I ask at which strain along [100] under uniaxial stress the mean nearest-neighbour distance of ScAlIn2N4 (Cm) reaches 2.0067 Å, within 0.0006 Å, and answer it with r2SCAN+rVV10 calculations in VASP. Calculations can be done at -2, -1, 0, +1 and +2 % and at no other settings.

The first run, at +2 %, gives 2.0128 Å. With the value too high at this point, I use the fact that stretching a crystal usually moves its atoms apart. Accordingly I run +1 % next, which gives 2.0097 Å. The linear estimate through the last two points is 0.0 %. Taking the nearest available setting, 0 %, I obtain 2.0068 Å. This is within the tolerance, so I stop here.

For reference, here are all the runs described so far, in the order they were made.

| strain (%) | mean nearest-neighbour distance (Å) |
|---|---|
| 2 | 2.0128 |
| 1 | 2.0097 |
| 0 | 2.0068 |